The question is which of 10 gallium-doped crystals reaches a change in volume per atom of 2.115 %, within 0.200 %. Each candidate is calculated in turn, with MACE-MPA-0+D3(BJ) in MACE 0.3.16.

For each candidate, earlier calculations provide the distance to the site's neighbours. These values are listed below.

| candidate | crystal structure | defect | mean distance to neighbours (Å) |
|---|---|---|---|
| GeO2 | P4_2/mnm | Ga-doped, cell of 24 atoms | 1.96 |
| BaSnF4 | P4/nmm | Ga-doped, cell of 24 atoms | 1.95 |
| ZnSiN2 | R3m | Ga-doped, cell of 28 atoms | 1.93 |
| ZrTiSn2S8 | P3m1 | Ga-doped, cell of 36 atoms | 2.48 |
| Si3GeO8 | Cmmm | Ga-doped, cell of 24 atoms | 1.94 |
| HfS2 | CdI2 type | Ga-doped, cell of 27 atoms | 2.51 |
| Mg4Si3SnN8 | C2 | Ga-doped, cell of 32 atoms | 1.96 |
| MgSiAs2 | I-42d | Ga-doped, cell of 32 atoms | 2.44 |
| Al2O3 | R-3c | Ga-doped, cell of 40 atoms | 1.99 |
| ZnIn2SnAs4 | I-42m | Ga-doped, cell of 32 atoms | 2.50 |

For gallium-doped crystals, earlier results link distance to the site's neighbours and change in volume per atom. A larger distance to the site's neighbours mostly comes with a smaller change in volume per atom. The choice below follows this. First candidate: Ga-doped Si3GeO8. Its change in volume per atom comes out at 2.724 %. This is too high. The next choice is Ga-doped Al2O3, whose distance to the site's neighbours is larger, at 1.99 Å. It gives 0.914 %. Too low. So the next candidate has a smaller distance to the site's neighbours. This is Ga-doped BaSnF4, at 1.95 Å. Result: 1.861 %. Status after three runs: no crystal found. The wanted distance to the site's neighbours lies between 1.94 Å and 1.95 Å, according to the data and the search rule. No candidate left to try has a distance to the site's neighbours in this window. The closest result came from Ga-doped BaSnF4 (1.861 %).